### Tuning the change in volume per atom of Ba2TaBiO6 (R-3) by pressure

Target: a change in volume per atom of −8.45 % for Ba2TaBiO6 (R-3), within 0.40 %. Calculations with r2SCAN in the unnamed plane-wave code search over pressure. The search is limited to runs at 5, 10, 15 and 20 GPa.

The first run, at 10 GPa, gives −6.21 %. That is too high, and one run does not show which way to go. A second run at 5 GPa gives −3.36 %.

On a straight line through the last two points, the target lies at about 13.9 GPa. A run at the nearest setting, 15 GPa, gives −8.69 %. The result lies within tolerance, and the search is complete after three runs.